Target: a mean nearest-neighbour distance of 1.64 Å, with a tolerance of 0.03 Å. Candidates: 10 crystals that contain germanium. Each is calculated in turn with MACE-MPA-0 in MACE 0.3.16.

The mean atomic mass of each candidate is already known and listed below:

```
candidate   structure  mean atomic mass (u)
SiGeO4            I-4                  27.5
WSiGe            I4mm                  94.9
Hf2GeSnO8        Cmmm                  56.4
Co2Ge            Pnma                  63.5
LiMg2Ge       Heusler                  32.0
Ge2Sn3C         I-4m2                  85.6
Ni3RuSi3Ge         R3                  54.3
CdGeN2           R-3m                  53.3
InAgGeSe4         I-4                  87.3
Y2SiGeO7           Pm                  35.5
```

Earlier results for crystals that contain germanium point to a trend. A higher mean atomic mass mostly comes with a larger mean nearest-neighbour distance, so we pick candidates accordingly.

For InAgGeSe4, the first crystal calculated, the mean nearest-neighbour distance is 2.48 Å. That result is too high, so a crystal with a lower mean atomic mass comes next: LiMg2Ge, whose mean atomic mass is 32.0 u. It gives 2.88 Å. With LiMg2Ge, the value moved the wrong way despite the guide, which shows that the mean atomic mass does not decide everything. We carry on. Since the value is too high, we picked SiGeO4, which has a lower mean atomic mass of 27.5 u. The result is 1.66 Å. The result is close enough to 1.64 Å, so we have found the crystal we were after.